Search over biaxial strain in the (10-10) plane for a chosen density of BaAlSiH (P3m1)

The task is to find the biaxial strain in the (10-10) plane at which the density of BaAlSiH (P3m1) reaches 3.77 g/cm³, within 0.01 g/cm³. Calculations with PBE in Quantum ESPRESSO 7.5 answer this. Calculations are available only at 0, +1, +2 and +3 %.

A first calculation at 0 % yields 3.81 g/cm³. A result that is too high calls for a change of setting. The change is chosen because stretching a crystal usually lowers its density. +1 % is taken next. It yields 3.75 g/cm³. Settings 0 % and +1 % are neighbours. One result lies above 3.77 g/cm³, the other below it. Both are outside the tolerance. The closer result belongs to +1 % and is 3.75 g/cm³. A linear estimate places the target at about +0.7 %.